Calculations with r2SCAN+D3(BJ) in VASP are used to find out at which biaxial strain in the (0001) plane the volume per atom of InSbSe3 (R3m) equals 26.02 Å³, to within 0.04 Å³. Runs are available only at the following settings: -1.5, -0.75, 0, +0.75 and +1.5 %.

Starting at 0 %, the calculation returns 26.24 Å³. The current result is too high. Since stretching a crystal usually gives it more volume, the next setting is chosen on the side that corrects this, which is -1.5 %. It gives 25.84 Å³. From the last two runs, a linear estimate puts the target at about -0.82 %. The run is made at -0.75 %, the nearest available setting, and gives 26.04 Å³. This value matches 26.02 Å³ within the tolerance, which ends the search.